## A search among films that contain indium for a wanted value of ionisation energy

Among 13 films that contain indium, I looked for one with an ionisation energy of 5.00 eV (within 0.07 eV), calculating candidates one by one with HSE06@PBE in GPAW 26.7.0. These values refer to structures relaxed beforehand with r2SCAN. For each candidate, the band gap from earlier calculations is as follows.

```
candidate         crystal structure    film  band gap (eV)
InAlSb2(11-20)                  R3m   9.0 Å           1.35
Al2InSb3(010)                  Imm2  13.5 Å           1.19
In2O3(0001)                    R-3c   7.3 Å           2.96
AlIn2P3(010)                     Cc   3.5 Å           2.92
Ga3InAs2P2(010)                  Cm  10.0 Å           1.53
AlGaInAs3(11-20)               P3m1   4.1 Å           2.41
Al2In3As3P2(010)                 Cm   4.1 Å           2.48
AlIn2As2P(010)                 Imm2   6.2 Å           1.18
InAgS2(110)                   I-42d   6.3 Å           2.56
AlInSbP(11-20)                  R3m   8.6 Å           1.71
InP(11-20)                 wurtzite   8.3 Å           2.11
Ga4InP5(010)                     Cm   3.9 Å           2.57
AlIn2As3(010)                  Imm2  12.6 Å           1.50
```

As a guide, earlier results for films that contain indium suggest that a larger band gap usually goes with a higher ionisation energy, and candidates are chosen on that basis. The calculation for Al2In3As3P2(010), the first candidate, gives 5.86 eV. The value is too high. Moving to a smaller band gap, the next candidate was AlInSbP(11-20), with 1.71 eV, and it gave 5.39 eV. That is too high, so the next candidate should have a smaller band gap: InAlSb2(11-20), at 1.35 eV. It gave 5.01 eV. That matches the target of 5.00 eV, so this crystal is the one looked for.